Tuning the minimum direct gap of CaF2 (fluorite) by pressure

This entry seeks the pressure at which CaF2 (fluorite) has a minimum direct gap of 14.300 eV. A deviation of 0.050 eV is accepted. The runs use GLLB-SC in GPAW. The structures used here come from an earlier relaxation with PBEsol. Each run must use one of the settings 0, 5, 10 and 20 GPa.

Starting at 0 GPa gives a value of 13.290 eV. The first setting tried was the outermost one available. The value it produced was too low. Only one direction is left open. The next run uses 10 GPa and returns 13.842 eV. A linear estimate from the last two runs puts the target near 18.3 GPa. The run is made at 20 GPa, the closest setting. The result is 14.310 eV. This lies within the tolerance, and the search ends.